We wanted to find the share of In replaced by Al at which the density of GaIn4As5 (Cm) came to 4.019 g/cm³, within 0.080 g/cm³, and answered this with PET-MAD-S 1.6+D3(BJ) calculations in UPET. Runs could be carried out only at 0, 37.5, 50, 75 and 100 %, so the search was restricted to these settings.

At 37.5 %, the first calculation gave 5.095 g/cm³.

Too high, but one run alone did not reveal which way to move. A run at 75 % followed and gave 4.512 g/cm³.

That step moved in the right direction but fell short, so we went on to 100 % and obtained 4.066 g/cm³.

The value was within the tolerance of the target, which ended the search.